### Tuning the volume per atom of Na3HfF8 (Cmcm) by biaxial strain in the (010) plane

Goal: find the biaxial strain in the (010) plane at which Na3HfF8 (Cmcm) has a volume per atom of 15.909 Å³, within 0.080 Å³. We use PBE calculations in VASP 6.6.1. The data set covers -4.5, -3, -1.5 and 0 % and no other settings.

At -3 %, the first run gives 15.277 Å³. The value so far is too low. Since stretching a crystal usually gives it more volume, the next run uses 0 %. It gives 16.062 Å³.

Since the target lies between the runs at -3 % and 0 %, we try -1.5 %. The result is 15.675 Å³. The results for -1.5 % and 0 % lie on either side of 15.909 Å³. No setting lies between them. Neither result is within the tolerance. The best one is 0 %, which gives 16.062 Å³. A straight line gives about -0.6 % for the target.